# Selection of crystals of three elements by effective electron mass

Starting from 17 crystals of three elements, candidates were calculated one by one with LDA in the unnamed code to find one with an effective electron mass of 0.36 mₑ, within 0.04 mₑ.

The table below lists the minimum direct gap of the candidates, taken from earlier calculations.

| candidate | structure | minimum direct gap (eV) |
|---|---|---|
| ScInO3 | P6_3/mmc | 2.500 |
| WSnO5 | I4mm | 2.384 |
| Ti3SnC4 | P-43m | 1.325 |
| La3ScO6 | Cm | 3.602 |
| BaSeS | Cc | 0.958 |
| Li8GeO6 | P6_3cm | 3.861 |
| Pb4ICl7 | Pm | 2.963 |
| Zn5CdTe6 | C222 | 0.432 |
| SnPbO3 | cubic perovskite | 2.825 |
| SnSiO4 | Cmmm | 2.414 |
| Zr2SN2 | P6_3/mmc | 1.562 |
| BiPS4 | I-4 | 1.191 |
| Ga2BP3 | Cc | 1.374 |
| Mg6As3P | R-3m | 0.792 |
| Si3Ge3N8 | Imm2 | 2.143 |
| Hg4ICl7 | Pm | 0.634 |
| HfSiC2 | P6_3mc | 0.951 |

In earlier results for crystals of three elements, those with a larger minimum direct gap mostly also had a larger effective electron mass, and this trend guided the search. The search started from SnSiO4, which gave 0.30 mₑ. Being too low, this pointed to a crystal with a larger minimum direct gap. The choice was ScInO3, with 2.500 eV, and it gave 0.35 mₑ. The search ended here, since this crystal was the one being looked for.